# Finding the thickness of a film with (11-20) faces at which Al3SbAs2 (P3m1) reaches a given ionisation energy

At which thickness of a film with (11-20) faces does Al3SbAs2 (P3m1) have an ionisation energy of 5.10 eV, within 0.01 eV? The calculations below, done with PBE in GPAW 26.7.0, answer this. Structure relaxation was done earlier, with PBEsol. Runs are possible only at 4.1, 6.2, 8.3 and 10.3 Å.

I started at 6.2 Å, which gives 5.12 eV. Since the result is too high and a single run shows no direction, I ran 4.1 Å next. It gives 5.44 eV.

The last step went the wrong way, so the next run is at 8.3 Å, on the other side. It gives 5.10 eV. That is within the tolerance of the target, so the search ends here.